To identify which of 12 crystals that contain sulfur reaches a minimum direct gap of 0.725 eV, within 0.030 eV, the candidates are calculated in turn with PBE in VASP 6.6.1. The geometries were taken from an earlier relaxation with rVV10.

The table below gives the mean atomic mass, which is known beforehand for each candidate.

```
candidate     structure  mean atomic mass (u)
Sc2Ge2S5          P-3m1                    44
GeSnS2           Pmn2_1                    64
HfPtSe2S2          P2/m                    99
Ge2SeS           Pmn2_1                    64
Ge2Sn2TeSe2S         Pm                    88
InGe2SbS5          P3m1                    60
SnSO4              Pnma                    36
ScGeSbS4            R3m                    53
Pb4TeSeS2            Pm                   137
Sn4TeSeS2            Pm                    93
ScInGeS4            R3m                    52
Ge2Pb2TeSe2S         Pm                   110
```

Earlier results for crystals that contain sulfur indicate that a higher mean atomic mass mostly comes with a smaller minimum direct gap, and the candidates are chosen with this in mind.

1. A minimum direct gap of 0.766 eV is obtained for the first candidate, InGe2SbS5.
2. Too high a value is obtained, so the search moves to a higher mean atomic mass. For GeSnS2, with 64 u, the result is 1.212 eV.
3. The result for GeSnS2 moved away from the target, against the rule of thumb, so the mean atomic mass is not all that counts. The search is continued. Since the target has been exceeded, Ge2Sn2TeSe2S is chosen for its higher mean atomic mass of 88 u, and it gives 0.730 eV.

The target is met by this crystal, so no further candidates are examined.